# GaIn6As7 (R3m): the biaxial strain in the (0001) plane needed for a wanted mean nearest-neighbour distance

Question: what biaxial strain in the (0001) plane gives GaIn6As7 (R3m) a mean nearest-neighbour distance of 2.649 Å, within 0.001 Å? The runs below use PBE as implemented in VASP. Available settings: -0.5, 0, +0.5 and +1 %. Calculations at other settings are not possible.

The first run, at +0.5 %, gives 2.644 Å.

The value so far is too low. Since stretching a crystal usually moves its atoms apart, I moved to +1 %, which gives 2.649 Å. This result lies within the tolerance of the target, and I stop after two runs.